For KF (rock salt), the density should reach 2.77 g/cm³, within 0.04 g/cm³. The pressure needed is found with PBE in the unnamed code. Calculations are available only at -2, -1, 0, 0.3, 0.7, 1.5, 3, 5, 7.5 and 10 GPa.

A first run at 0 GPa yields 2.42 g/cm³. 3 GPa comes next and gives 2.64 g/cm³. It was chosen because the value so far is too low and pressure raises the density. Through the last two results, a straight line meets the target at about 4.77 GPa, so the next run is at 5 GPa. It gives 2.75 g/cm³. That lies close enough to the target of 2.77 g/cm³, and the search stops here.